### Crystals of space group Cm: a search on effective electron mass

We look for a crystal among 11 crystals of space group Cm with an effective electron mass of 0.175 mₑ. A deviation of up to 0.010 mₑ is accepted. Each candidate is calculated separately with CP2K 2026.2 at the PBE level. Structure relaxation was done separately, with PBEsol.

We already have band gaps for all candidates from earlier calculations. They are listed below.

```json
[
  {"candidate": "HfIn2GeO7", "band gap (eV)": 2.54},
  {"candidate": "Ga7As3P4", "band gap (eV)": 1.18},
  {"candidate": "In6AsP5", "band gap (eV)": 0.50},
  {"candidate": "Cd3Te2Se", "band gap (eV)": 0.63},
  {"candidate": "Zn3SnO4", "band gap (eV)": 0.77},
  {"candidate": "ScGa5N6", "band gap (eV)": 2.12},
  {"candidate": "Y3Ga3In2N8", "band gap (eV)": 1.15},
  {"candidate": "AlGa7As5P3", "band gap (eV)": 0.94},
  {"candidate": "Al5Ga3N8", "band gap (eV)": 3.36},
  {"candidate": "Rb3Ge3I6Br2Cl", "band gap (eV)": 0.38},
  {"candidate": "Ge5Te3S2", "band gap (eV)": 0.47}
]
```

We pick candidates using earlier results for crystals of space group Cm. In that group, band gaps and effective electron masses mostly rise together. The first candidate is Zn3SnO4. Its effective electron mass comes out as 0.617 mₑ. Above target. The next choice is Rb3Ge3I6Br2Cl, with a smaller band gap of 0.38 eV. Its result is 0.076 mₑ. The last two results suggest, by a straight line, a band gap of about 0.45 eV. Among those left, Ge5Te3S2 is nearest with 0.47 eV. It yields 0.171 mₑ. This crystal matches the target within the tolerance. The search is done.